Finding a crystal with a set Debye temperature among crystals of space group Cm

Which of 12 crystals of space group Cm has a Debye temperature of 383.06 K, within 9.00 K? The search answers this by calculating one candidate at a time with SevenNet-0 in SevenNet. The table below lists the known mean atomic mass of each candidate.

| candidate | mean atomic mass (u) |
|---|---|
| NbW2CN2 | 83.4 |
| Sc2Al3InCu3O12 | 31.8 |
| GaIn5As5P | 87.5 |
| LaGdY10 | 98.8 |
| MoAsP | 67.3 |
| Gd3GaO6 | 63.7 |
| Sc2Al3InCd3O12 | 38.8 |
| AlGaW2S8 | 60.1 |
| GaIn4Sb2As3 | 99.7 |
| In6As5P | 91.2 |
| AlGaInAs3 | 72.7 |
| MgSn4Se2S3 | 75.3 |

Within crystals of space group Cm, the Debye temperature is mostly lower where the mean atomic mass is higher. This rule from earlier results directs the search.

The first run is for LaGdY10. It gives 106.13 K. This result is too low. A crystal with a lower mean atomic mass is therefore next. This is Sc2Al3InCd3O12, with a mean atomic mass of 38.8 u. It gives 387.48 K. This is within the tolerance. This crystal is the one sought.